For LiV4BiO12 (P-1), the pressure is to be found at which the minimum direct gap comes to 1.54 eV ± 0.02 eV. Each setting is calculated with PBEsol in ABINIT 10.8.3. Calculations are available only at the following settings: 0, 2.5, 5, 7.5 and 10 GPa.

We begin at 2.5 GPa, which yields 1.43 eV. A second run at 5 GPa is needed, as the value is too low and one point alone cannot show which way to go. It yields 1.35 eV. A linear estimate from the last two points puts the target near -0.9 GPa, so the run is made at 0 GPa, the closest setting available, and gives 1.55 eV. This value satisfies the tolerance, so the protocol stops at this point.